The question is at which biaxial strain in the (0001) plane the mean nearest-neighbour distance of NaTaN2 (R-3m) reaches 2.224 Å, to within 0.003 Å. We answer it by calculation with PET-OMat-S+D3(BJ) in UPET. We should keep in mind that runs can only be made at the following settings: 0, +1.5, +3 and +4.5 %.

A first run at +3 % yields 2.232 Å. The value so far is too high. Since stretching a crystal usually moves its atoms apart, the next setting should lie on the side this indicates, and so we take 0 %, which gives 2.200 Å.

The target lies between the results at 0 % and +3 %, so we try +1.5 %, which lies between them. It gives 2.215 Å. No setting delivers a result within the tolerance. The target of 2.224 Å is bracketed by the adjacent settings +1.5 % and +3 %, but neither one is close enough. We therefore report +3 %, with 2.232 Å, as the nearest, and note that a linear estimate puts the target at about +2.3 %.